Finding the right biaxial strain in the (0001) plane for a target band gap of GaIn3Se3S (P3m1)

We want to find the biaxial strain in the (0001) plane at which GaIn3Se3S (P3m1) has a band gap of 0.766 eV, to within 0.040 eV. The calculations use PBE+D2 in Quantum ESPRESSO 7.5. The geometries come from an earlier relaxation with PBE+D3(BJ). Keep in mind that the runs are limited to -4.5, -3, -1.5 and 0 %.

A first run at 0 % comes out at 0.465 eV. We started at the edge of the range and landed too low. From here the search can only go one way, so we try -1.5 %. This gives 0.740 eV. That is within the tolerance, so the search ends here after two runs.